Target: a volume per atom of 15.573 Å³ for TaNb3P4 (C2), within 0.006 Å³. To get there, the strain along [100] under uniaxial stress is changed and each run is calculated in UPET with PET-OMat-S+D3(BJ). The available settings are -1.5, -1, -0.5 and 0 %, and no others can be run.

The first setting tried is -0.5 %, which gives 15.538 Å³. Current value too low. As stretching a crystal usually gives it more volume, 0 % is the setting to try now. It gives 15.576 Å³. That is within the tolerance of the target, so the search stops here. An interpolated estimate for exactly 15.573 Å³ is about -0.039 %.